Target band gap of B6AsN5 (Cm): determination of the required pressure

For B6AsN5 (Cm), the pressure giving a band gap of 2.25 eV within 0.02 eV is located with GFN1-xTB calculations in tblite 0.8.0. Only 0, 4, 8 and 12 GPa are supported as settings for new runs.

At 0 GPa, a value of 2.09 eV is obtained. The opening run at the outermost setting gave too low a value. The search was accordingly continued on the only side left, with 8 GPa, for which 2.40 eV was obtained.

From a straight line through the last two results, the target is expected at about 4.1 GPa. The run at 4 GPa, the nearest possible, gives 2.26 eV. This is within the tolerance, and the search ends.

For reference, the runs are tabulated below in the order of execution.

```
pressure (GPa)	band gap (eV)
0	2.09
8	2.40
4	2.26
```